Find the pressure for which the mean nearest-neighbour distance of Ca2ZrSnO6 (Fm-3m) equals 2.1183 Å, within 0.0030 Å. The calculations use PET-MAD-S 1.6+D3(BJ) and run in UPET 0.3.1. Calculations are available only at 0, 5, 10, 15 and 20 GPa.

The first setting is 0 GPa. The value there is 2.1860 Å.

We have a value that is too high. It is known that pressure usually brings the atoms closer together. This points to 5 GPa as the next setting. That run gives 2.1652 Å.

A straight line through the last two runs reaches the target at about 16.3 GPa. The nearest setting available is 15 GPa. It gives 2.1312 Å.

A linear estimate from the last two runs gives about 18.8 GPa. The nearest available setting is 20 GPa. There we get 2.1164 Å.

The target of 2.1183 Å is reached within the tolerance. The search ends after four runs.